**Screening of crystals of the NiAs type by formation energy**

Among 10 crystals of the NiAs type, a crystal with a formation energy of −1.0799 eV/atom is sought, within a tolerance of 0.0500 eV/atom. Each candidate is calculated in turn, with PW91 in GPAW.

From previous calculations, the following values of the volume per atom are known for the candidates.

\begin{tabular}{lr}
\hline
candidate & volume per atom (Å³) \\
\hline
GaN & 10.065 \\
CuSn & 19.358 \\
ZnSe & 19.398 \\
YTe & 29.513 \\
NbCu & 16.632 \\
GaSe & 21.443 \\
NiSb & 17.590 \\
ScTe & 25.597 \\
LuTe & 27.586 \\
AlCu & 15.574 \\
\hline
\end{tabular}

The choice is guided by a trend seen in earlier results for crystals of the NiAs type: where the volume per atom is larger, the formation energy is mostly lower.

The search began with GaSe. Its formation energy came out as −0.3842 eV/atom. The result exceeds the target. The next candidate is therefore LuTe, whose volume per atom is larger at 27.586 Å³. Its result was −1.1090 eV/atom. This identifies the crystal in question, and no further candidates were examined.